Searching among crystals that contain oxygen for a chosen minimum direct gap

We now ask which of 13 crystals that contain oxygen has a minimum direct gap of 1.238 eV, within 0.100 eV. The minimum direct gap is calculated with LDA in VASP, one candidate at a time. Before these calculations, the structures were relaxed with a different method, HSE06.

The table below lists the mean atomic mass of each candidate, which is already known.

```
candidate         mean atomic mass (u)
TiO2 (Pnma)                      26.62
Ta2O5 (C2/c)                     63.13
ZrO2 (P2_1/c)                    41.07
SiGeN2O (Cc)                     28.95
Bi2SO2 (Pnnm)                    96.40
ScTaPb2O6 (I4/m)                 73.63
K2MoO4 (spinel)                  34.02
SrW2O6 (C2/m)                    61.25
LaTaO4 (Pbca)                    63.98
HfGeO4 (I4_1/a)                  52.52
Ag2MoO4 (spinel)                 53.67
TiSiO4 (P2_1)                    23.32
ZrGe2O6 (P-31m)                  36.94
```

To choose among the candidates, we use a trend seen in earlier results for crystals that contain oxygen: those with a higher mean atomic mass mostly show a smaller minimum direct gap. The first candidate is ZrO2, and its minimum direct gap comes out as 3.658 eV. This is too high, so we turn to a crystal with a higher mean atomic mass: Bi2SO2, whose mean atomic mass is 96.40 u. It gives 1.194 eV. Since this falls within the tolerance, this crystal is the answer, found after two runs.